## Finding the biaxial strain in the (001) plane at which CaBHO3 (P2_1/c) reaches a target mean nearest-neighbour distance

The question addressed here is the biaxial strain in the (001) plane needed for the mean nearest-neighbour distance of CaBHO3 (P2_1/c) to reach 1.4260 Å within 0.0007 Å. It is answered by PBE calculations run in VASP 6.6.1. Calculations are available only at -2, -1, 0, +1 and +2 %.

The search starts at 0 %, where the result is 1.4190 Å. It is known that stretching a crystal usually moves its atoms apart. Given a result that is too low, the search continued with +1 %, which gave 1.4227 Å. A linear estimate from the last two runs places the target near +1.9 %. The closest setting that can be used is +2 %, and it yields 1.4264 Å. This meets the target 1.4260 Å within the tolerance, and no further run is needed.